Determination of the pressure at which HgCdTe2 (P3m1) attains a specified maximum zone-centre phonon frequency without LO shift

At which pressure does the maximum zone-centre phonon frequency without LO shift of HgCdTe2 (P3m1) come to 202.5 cm⁻¹, to within 0.8 cm⁻¹? This is answered here by Stillinger-Weber calculations using LAMMPS. The available settings are restricted to 0, 1, 2 and 4 GPa.

The search is begun at 2 GPa, where 206.1 cm⁻¹ is found. As the result is too high and a single run does not indicate the direction, a second calculation is performed at 0 GPa, yielding 198.0 cm⁻¹.

The last two runs, joined by a straight line, put the target at roughly 1.1 GPa. The run is made at 1 GPa, the nearest available setting, and gives 202.2 cm⁻¹. The tolerance is met, and no further runs are needed. In all, three runs were made.